This work finds, by revPBE calculations with SIESTA, the biaxial strain in the (0001) plane for which the mean nearest-neighbour distance of CoNi2Si6 (P-3m1) equals 2.325 Å to within 0.001 Å. Within this study, simulations are restricted to -1.5, -0.75, 0, +0.75 and +1.5 %.

At +0.75 %, the initial calculation yields 2.340 Å.

Because stretching a crystal usually moves its atoms apart, a result that is too high points to -0.75 % as the next setting. This run gives 2.325 Å.

Agreement with the target of 2.325 Å is within the tolerance, which concludes the search after two runs.